Which strain along [100] under uniaxial stress brings the transverse strain of TiVGe4 (F222) to -0.156 %, within 0.030 %? Calculations with PET-MAD-S 1.6, carried out in UPET, settle this. Runs are possible at -1.6, -0.8, +0.8 and +1.6 % and at no other setting.

The search starts at -1.6 %, where the value is 0.321 %. The current value is too high. Since a crystal that is stretched in one direction usually shrinks across it, the setting should move accordingly. The next run uses +0.8 %. Its value is -0.144 %. This value is close enough to the target of -0.156 %. No further run is needed.